# Finding the pressure that gives Si8SnC (R3m) the wanted lattice parameter c

We want the pressure that brings the lattice parameter c of Si8SnC (R3m) to 46.18 Å, allowing 0.04 Å either way. Calculations with PBEsol in VASP 6.6.1 settle this. The workflow supports runs at 0, 3, 6 and 9 GPa and at no other settings.

The starting point is 0 GPa, with a result of 46.94 Å. So far the result is too high. We know that pressure usually shortens the lattice parameters, and that points the search toward 6 GPa. The run with 6 GPa gave 46.35 Å. From a straight line through the two latest points, the target should lie near 7.7 GPa. At 9 GPa, the nearest available setting, we get 46.17 Å. With that, the result is within the tolerance and the search is done.